Among 14 crystals of space group Pm, one with a longitudinal speed of sound of 5.18 km/s, within 0.10 km/s, is sought. Calculations use MACE-MPA-0 in MACE 0.3.16, one candidate per run. The mean nearest-neighbour distance of each candidate is known from earlier calculations and is listed below.

| candidate | mean nearest-neighbour distance (Å) |
|---|---|
| Al4SbPN2 | 2.077 |
| Si3Sn3N8 | 1.823 |
| Al2In2BiP3 | 2.499 |
| NiPtIr2Si4 | 2.393 |
| Rb2Y2S3O | 2.703 |
| Mg3Zn2CdO6 | 2.009 |
| Al2Ga2SbN3 | 2.016 |
| K2Y2S3O | 2.665 |
| CoNi6IrSi8 | 2.295 |
| La3Lu4YO12 | 2.227 |
| Al2GaIn3Sb3As3 | 2.599 |
| Ti2Mo2CN | 2.088 |
| NiPdSi2 | 2.345 |
| Cs2Y2S3O | 2.742 |

Among crystals of space group Pm, a larger mean nearest-neighbour distance has mostly gone with a lower longitudinal speed of sound in earlier results. The search uses this to choose candidates.

The first candidate is NiPdSi2, with a longitudinal speed of sound of 5.92 km/s. To bring the value down, Al2GaIn3Sb3As3 (mean nearest-neighbour distance 2.599 Å, so larger) is tried: 4.00 km/s. A straight line through the last two results puts the target at a mean nearest-neighbour distance of about 2.443 Å. Closest among those left is NiPtIr2Si4 (2.393 Å), which gives 5.24 km/s. The result lies within the tolerance, so the search stops at this crystal.